To determine at which biaxial strain in the (11-20) plane the in-plane stress of Pt2Si3Sn2C3 (P3m1) comes to 6.0 GPa (within 0.6 GPa), we performed a series of rVV10 calculations with the unnamed code. Runs can be carried out only at -2.4, -1.2, +1.2 and +2.4 %, with no intermediate settings.

We began at -2.4 %, which yields -6.8 GPa. It is known that more stretching needs more tensile stress. As the value reached so far is too low, the search moves to the side this points to, where -1.2 % gives -3.4 GPa. A straight line through the last two runs reaches the target at about +2.1 %. The nearest available setting is +2.4 %, which gives 5.8 GPa. With this result inside the tolerance, the search stops, having taken three runs in total.

Each of the runs mentioned above appears in the table below, which preserves the order of execution.

| strain (%) | in-plane stress (GPa) |
|---|---|
| -2.4 | -6.8 |
| -1.2 | -3.4 |
| 2.4 | 5.8 |